Among 14 crystals that contain arsenic, we look for one whose maximum zone-centre phonon frequency without LO shift equals 263 cm⁻¹, within 20 cm⁻¹, calculating one candidate after another with PET-OMat-S in UPET 0.3.1.

Below, each candidate appears with its known mean atomic mass.

| candidate | mean atomic mass (u) |
|---|---|
| AlGaBAs3 (P3m1) | 55.38 |
| Mn2AlAs3 (P-6m2) | 60.27 |
| Al6As5P (Pm) | 47.29 |
| InPt5As (P4/mmm) | 166.45 |
| Al4SbAs3 (Pmm2) | 56.81 |
| AlInTlAs3 (Cm) | 95.16 |
| Al2B2AsP3 (Amm2) | 30.43 |
| Al3SbAsP (P3m1) | 51.43 |
| Fe2SbAs (Amm2) | 77.09 |
| AlGa4InAs6 (P3m1) | 72.52 |
| MgMn6Ga3As3 (P-6m2) | 60.61 |
| ZnAlAsS (R3m) | 49.84 |
| InAs (wurtzite) | 94.87 |
| Al5InAs2N4 (Cm) | 37.97 |

The search draws on earlier results for crystals that contain arsenic, which show that a higher mean atomic mass mostly comes with a lower maximum zone-centre phonon frequency without LO shift. The first candidate is Al3SbAsP, with a maximum zone-centre phonon frequency without LO shift of 408 cm⁻¹. The result lies above the target. We move to a higher mean atomic mass and take Fe2SbAs (77.09 u), which yields 271 cm⁻¹. This meets the target of 263 cm⁻¹, and the search stops after two runs.